Selecting from crystals of space group P-6m2 by elastic constant C11

Which of 12 crystals of space group P-6m2 has an elastic constant C11 of 237.6 GPa, within 10.0 GPa? We calculate the elastic constant C11 with rev-vdW-DF2 in Quantum ESPRESSO 7.5, one candidate at a time. For each candidate, the mean nearest-neighbour distance is already known from previous calculations. The table collects these values.

```
candidate  mean nearest-neighbour distance (Å)
WMoSe4                                  2.5356
BSb                                     2.1509
GaN                                     1.8564
BP                                      1.8546
B2PN                                    1.6887
WMoTe2Se2                               2.6456
MoTeSe                                  2.6417
GaP                                     2.2641
GaBAsN                                  1.9068
BN                                      1.4502
WMoS4                                   2.4146
TaWTe4                                  2.7756
```

The choice of the next candidate follows a trend seen in earlier results for crystals of space group P-6m2: a larger mean nearest-neighbour distance mostly comes with a lower elastic constant C11.

A first calculation, for WMoTe2Se2, returns 158.9 GPa. Too low a value calls for a smaller mean nearest-neighbour distance. With 2.5356 Å, WMoSe4 fits, and its calculation yields 184.0 GPa. Drawing a straight line through the two latest results, we expect the target at a mean nearest-neighbour distance of roughly 2.3007 Å. GaP, with 2.2641 Å, lies nearest among the rest. It yields 189.2 GPa. This result is too low, so we turn to a crystal with a smaller mean nearest-neighbour distance: BSb, whose mean nearest-neighbour distance is 2.1509 Å. It gives 241.2 GPa. The result meets the target of 237.6 GPa, so this crystal is the one sought.